Which of 14 crystals that contain hafnium comes to a mean nearest-neighbour distance of 2.3816 Å, within 0.0200 Å? Calculations with optB88-vdW in SIESTA, made one candidate at a time, answer this.

The search draws on the known mean atomic mass of each candidate, given in this table.

```
candidate                  mean atomic mass (u)
Hf2CN (P4/mmm)                            95.75
HfTiN (Cmmm)                              80.12
SrHfO3 (cubic perovskite)                 62.82
HfS2 (P6_3mc)                             80.87
HfCl4 (P2/c)                              64.06
HfZn (CsCl type)                         121.94
Hf3GeO8 (Cm)                              61.34
ZrHfSeS3 (P3m1)                           74.14
HfTi4NbC6 (P3m1)                          44.58
HfC (zinc blende)                         95.25
HfC (rock salt)                           95.25
HfIN (R-3m)                              106.47
HfSe2 (P6_3/mmc)                         112.14
HfBrN (Pmmn)                              90.80
```

Earlier results for crystals that contain hafnium show that those with a higher mean atomic mass mostly have a larger mean nearest-neighbour distance, and I used this to guide the choice.

A first calculation for HfSe2 gave 2.7147 Å. With the result too high, a lower mean atomic mass was called for, and HfS2 (80.87 u) came next, giving 2.5521 Å. I estimated the required mean atomic mass at about 48.08 u with a straight line through the last two points. HfTi4NbC6, at 44.58 u, was the closest match left and gave 2.2039 Å. From the last two results, a linear estimate pointed to a mean atomic mass of about 63.10 u. Among the remaining candidates, SrHfO3 was closest, with 62.82 u, and its result was 2.2377 Å. The value was too low. ZrHfSeS3 has a higher mean atomic mass (74.14 u) and gave 2.5860 Å. A straight line through the last two results put the target at a mean atomic mass of about 67.50 u. Of the remaining candidates, HfCl4 came nearest (64.06 u) and gave 2.3836 Å. With this result inside the tolerance, this crystal is the one sought, found after six runs.